For GaAlN2 (P-4m2), the question is which strain along [001] under uniaxial stress gives a transverse strain of −0.48 %, with a tolerance of 0.10 %. The runs use revTPSS in VASP 6.6.1. Calculations are available only at -3, -1.5, +1.5 and +3 %.

The first run, at −3 %, gives 1.12 %. The value found up to this point is too high. A crystal that is stretched in one direction usually shrinks across it, so the search moves to −1.5 %, where the result is 0.55 %. By a linear estimate from the last two runs, the target lies at about +1.2 %. The closest setting that can be used is +1.5 %, and it gives −0.52 %. Since the value is now within the tolerance, no further runs are needed. The search took three runs in all.